We are looking for a crystal among 12 crystals of space group P4/mmm whose volume per atom is 11.40 Å³ to within 0.40 Å³. The volume per atom is calculated for one candidate after another, using PBEsol in VASP 6.6.1.

The table below gives the known mean atomic mass of each candidate.

| candidate | mean atomic mass (u) |
|---|---|
| Sr2VMnO6 | 37.71 |
| ZnSnS2 | 62.05 |
| KScHf2O6 | 53.70 |
| NaYPb2O6 | 62.23 |
| Fe7CoNi6 | 57.29 |
| TaP4 | 60.97 |
| NiAgSi4 | 46.48 |
| Al4Co15 | 52.21 |
| MgGeTeSe | 75.88 |
| Ta3Nb2Ru5 | 123.40 |
| Sc2CoPb | 89.01 |
| Y3Zn2Au | 99.07 |

For crystals of space group P4/mmm, earlier results show that the mean atomic mass and the volume per atom mostly rise together, so that a higher mean atomic mass goes with a larger volume per atom. We used this trend to pick the next candidate.

Our first choice is Ta3Nb2Ru5, with a calculated volume per atom of 15.52 Å³.

That is too high. The next candidate should have a lower mean atomic mass, so we choose Y3Zn2Au, with 99.07 u, and obtain 21.92 Å³.

With Y3Zn2Au, the value went the wrong way, contrary to what the rule of thumb suggests. Evidently the mean atomic mass alone does not decide the outcome. We carry on. Since we are above the target, we look for a lower mean atomic mass. For Sr2VMnO6 it is 37.71 u, and the result is 11.01 Å³.

That matches the target of 11.40 Å³, and so this crystal is the one sought. The search took three runs in total.